The aim is to find the share of La replaced by Bi at which LaInO3 (Pnma) has a density of 7.04 g/cm³, to within 0.09 g/cm³. Calculations were performed with r2SCAN using VASP. Calculations are available only at the following settings: 0, 25, 50, 75 and 100 %.

The first run, at 25 %, gives 7.55 g/cm³. As the result exceeds the target and its dependence is not yet known, a further run is made at 0 %. It gives 7.10 g/cm³. The result is close enough to 7.04 g/cm³, so no further runs are needed. The search took two runs.